Which of 10 crystals of space group Imm2 has a density of states near the Fermi level of 0.15 states/eV per atom, give or take 0.02 states/eV per atom? To answer this, we calculate the density of states near the Fermi level of one candidate after another, using PBEsol in Quantum ESPRESSO 7.5. The crystal structures used here had been relaxed beforehand with r2SCAN.

We can use the mean atomic mass, which is already known for all candidates, and which the table below lists.

```
candidate,mean atomic mass (u)
Ta3WN2,125.8
ZrHf2Ti2N5,61.4
Al3WN2,48.8
HfNbW2Mo2,138.5
Si2C,22.7
Hf2Ta2NbC5,87.2
Cu2GeSe3,72.8
Ti2Ta2NbC5,61.1
WMo3N2,83.3
ZrHfW2Mo2,138.2
```

Earlier results for crystals of space group Imm2 show that those with a higher mean atomic mass mostly have a higher density of states near the Fermi level, and we use this to guide the choice of candidates.

1. Our first choice is HfNbW2Mo2. Its density of states near the Fermi level is 0.56 states/eV per atom.
2. Too high. A crystal with a lower mean atomic mass should bring us closer, so we try Si2C with 22.7 u, which gives 0.13 states/eV per atom.

This matches the target of 0.15 states/eV per atom, so the search stops after two runs.